The question is which of 10 crystals of 5 elements has an effective electron mass of 0.09 mₑ within 0.01 mₑ. To answer it, we calculate the effective electron mass with PBEsol in VASP, taking the candidates one by one. Each candidate's band gap is already available from earlier calculations, and the table below sets these values out.

| candidate | structure | band gap (eV) |
|---|---|---|
| MgCdCu4Si2Se8 | Pm | 0.59 |
| Zn3Al3AsP2S3 | Cm | 1.70 |
| Sr6Li2SbAsO12 | R-3 | 3.09 |
| KCdHCO3 | P-6m2 | 1.27 |
| RbCaHfNbO6 | F-43m | 2.44 |
| YSc3Si6N8O6 | Cm | 2.45 |
| BaMgHfTiO6 | F-43m | 1.52 |
| KBa2Na3Sn2O8 | P1 | 1.52 |
| NaLiAsPN4 | I-4 | 3.90 |
| ZnAl2Ga2CdO8 | Imm2 | 2.51 |

Since earlier results for crystals of 5 elements mostly pair a larger band gap with a larger effective electron mass, we can use the band gap to steer the search among these candidates. Our first choice is NaLiAsPN4, for which we obtain 0.52 mₑ. As the last result is too high, we pick RbCaHfNbO6, whose band gap of 2.44 eV is smaller, and find 0.48 mₑ. Since the result is too high, KCdHCO3 comes next. Its band gap of 1.27 eV is smaller. The calculation gives 0.34 mₑ. This is too high, so a crystal with a smaller band gap is chosen next: MgCdCu4Si2Se8, with a band gap of 0.59 eV. It gives 0.09 mₑ. Since this is within the tolerance of the target, this crystal is the one we were looking for.